Finding a wanted Debye temperature among crystals of two elements

This search asks which of 15 crystals of two elements has a Debye temperature of 211.91 K to within 10.00 K. Candidates are calculated one by one with PET-OMat-S, using UPET 0.3.1. Earlier calculations give the mean nearest-neighbour distance for every candidate, as listed here.

```
candidate	mean nearest-neighbour distance (Å)
InAs (Pa-3)	2.6524
ZrAg (P4/nmm)	2.9228
TaP (rock salt)	2.5287
Cr5W3 (Cmm2)	2.4973
GaAs (rock salt)	2.6939
Cr3Si (Fm-3m)	2.4829
YGa3 (Cu3Au type)	3.0355
TiOs (CsCl type)	2.6811
Ru2P (antifluorite)	2.3997
ReW3 (P4/mmm)	2.7438
CrSi2 (I4/mmm)	2.4681
MnFe2 (P-3m1)	2.4352
HfW (Cmmm)	2.8460
Co4Ag (C2)	2.4242
Al2Se3 (Immm)	2.5323
```

In earlier results for crystals of two elements, a larger mean nearest-neighbour distance usually came with a lower Debye temperature. The search makes use of this.

We start with TaP, which gives 341.40 K. This is too high, so we go to a crystal with a larger mean nearest-neighbour distance: GaAs, whose mean nearest-neighbour distance is 2.6939 Å. It gives 218.48 K. The search ends here, since this crystal is the one sought.